At what thickness of a film with (010) faces does the minimum direct gap of MgHgS2 (Cm) come to 2.08 eV, give or take 0.02 eV? This search answers the question with r2SCAN calculations run in the unnamed plane-wave code. Runs are available at 4.1, 6.2, 8.2 and 10.3 Å and at no other settings.

The first run, at 8.2 Å, gives 2.20 eV.

The value lies above the target. One point does not show the direction of change, so we try 6.2 Å next and get 2.25 eV.

Since the last step took us away from the target, the next setting is 10.3 Å, on the other side. It gives 2.08 eV.

That is within the tolerance, and the search stops here, after three runs in total.